## Choice of share of Al replaced by Ga to reach a specified volume per atom for AlN (rock salt)

For AlN (rock salt), the share of Al replaced by Ga is sought at which the volume per atom equals 9.47 Å³ within 0.07 Å³. The search uses PET-OMat-S as implemented in UPET. The available runs are restricted to 0, 25, 50, 75 and 100 %.

Run one is made at 50 % and gives 9.10 Å³.

That is too low, but which way to go is not yet known from one run. A trial at 0 % gives 8.42 Å³.

The last two points, joined by a straight line, meet the target at around 77 %. Taking the nearest available setting, 75 %, the result is 9.44 Å³.

The target is reached to within tolerance, and the search ends.